This search covers 13 crystals of four elements. The goal is an effective electron mass of 1.631 mₑ, within 0.030 mₑ. Each candidate is calculated in turn with r2SCAN in the unnamed plane-wave code.

Earlier calculations give the band gap for every candidate. They are listed here.

```json
[
  {"candidate": "LuY2ScO6 (Cm)", "band gap (eV)": 4.50},
  {"candidate": "SiGeSn2O8 (P2)", "band gap (eV)": 2.90},
  {"candidate": "BaCaSn2O6 (I-42m)", "band gap (eV)": 2.39},
  {"candidate": "Li2ZnSiS4 (Pmn2_1)", "band gap (eV)": 3.41},
  {"candidate": "Ga2CuAuS4 (I-4)", "band gap (eV)": 0.81},
  {"candidate": "ZnCdHgO3 (C2/m)", "band gap (eV)": 0.70},
  {"candidate": "Ba2CaTi3O9 (P-3m1)", "band gap (eV)": 2.20},
  {"candidate": "BaMgSO (Cmcm)", "band gap (eV)": 3.02},
  {"candidate": "ScAl2Ga3As6 (P31m)", "band gap (eV)": 1.23},
  {"candidate": "Si2Sn2Se7S (P1)", "band gap (eV)": 2.03},
  {"candidate": "HfAl2SnO6 (P4/mmm)", "band gap (eV)": 1.88},
  {"candidate": "CsKGe2I6 (R3m)", "band gap (eV)": 1.19},
  {"candidate": "CaInAsSe (R3m)", "band gap (eV)": 0.73}
]
```

Among crystals of four elements, a larger band gap usually goes with a larger effective electron mass. The search uses this to pick the next candidate. The first candidate is Li2ZnSiS4. Its effective electron mass comes out as 0.315 mₑ. The value falls short of the target. The search moves to a larger band gap. LuY2ScO6 has 4.50 eV and gives 1.648 mₑ. This crystal is the one that was searched for.